Screening films that contain sodium for a target electron affinity

Which of 9 films that contain sodium has an electron affinity of 1.330 eV, within 0.080 eV? We calculate the electron affinity one candidate at a time with PBE0@PBE in GPAW. The underlying crystal structures were obtained by relaxation with PBEsol. Each candidate's band gap, taken from earlier calculations, is listed in the table.

| candidate | crystal structure | film | band gap (eV) |
|---|---|---|---|
| NaSrAs(10-10) | P-62m | 13.5 Å | 1.7 |
| NaAgCl2(001) | – | 11 Å, Na at the surface | 4.0 |
| NaSbTe2(11-20) | R-3m | 4.4 Å | 2.7 |
| Na2CdSnSe4(010) | C2/m | 9.9 Å | 2.0 |
| NaC(110) | I4_1/acd | 7.1 Å | 5.3 |
| NaInTe2(101) | I4/mcm | 5.4 Å | 2.4 |
| NaNbO3(11-20) | R3c | 11.0 Å | 5.1 |
| NaTaO3(11-20) | R3c | 5.5 Å | 6.4 |
| NaS(10-10) | P-62m | 17.6 Å | 2.2 |

Earlier results show that films that contain sodium with a larger band gap mostly have a smaller electron affinity. The selection follows this trend.

1. First, Na2CdSnSe4(010) is calculated: 3.889 eV.
2. The result exceeds the target. Next is NaC(110), with a larger band gap of 5.3 eV, which yields 0.943 eV.
3. Linear estimation suggests a band gap of about 4.9 eV. Among those left, NaNbO3(11-20) (5.1 eV) is closest, with a result of 2.942 eV.

No untried candidate has a band gap between 5.1 eV and 5.3 eV, the interval implied by the results so far and by the rule guiding the search. The search therefore ends without a match. The closest result is 0.943 eV, for NaC(110).